**Finding the biaxial strain in the (001) plane that gives SnSiO4 (P2_1/c) a chosen band gap**

The question is: what biaxial strain in the (001) plane brings the band gap of SnSiO4 (P2_1/c) to 2.807 eV, to within 0.030 eV? The calculations use r2SCAN in VASP. For this question, the set of allowed settings is fixed: -2.4, -1.2, 0, +1.2 and +2.4 %.

Starting at −2.4 %, the calculation gives 3.240 eV.
The result of the first run, made at the edge of the range of settings, was above the target. This leaves settings on one side only. Of these, 0 % is run next, with the result 2.935 eV.
A linear estimate from the last two runs puts the target near +1.0 %. We use the closest available setting, +1.2 %. It gives 2.792 eV.
This lies within the tolerance around the target, and the search is complete after three runs.